The aim is to find the biaxial strain in the (111) plane that brings the density of LiMg2Pt (Heusler) to 6.181 g/cm³, within 0.010 g/cm³. This is done by a sequence of calculations with PBE in VASP. The settings open to calculation are restricted to -1, 0, +1 and +2 %.

The first run, at 0 %, gives 6.279 g/cm³.

Because the current result is too high and stretching a crystal usually lowers its density, the search proceeds to +2 %. The value found there is 6.084 g/cm³.

A straight line through the last two runs reaches the target at about +1.0 %. The nearest available setting is +1 %, which gives 6.181 g/cm³.

With this result the target of 6.181 g/cm³ is reached within the tolerance, and the search is ended.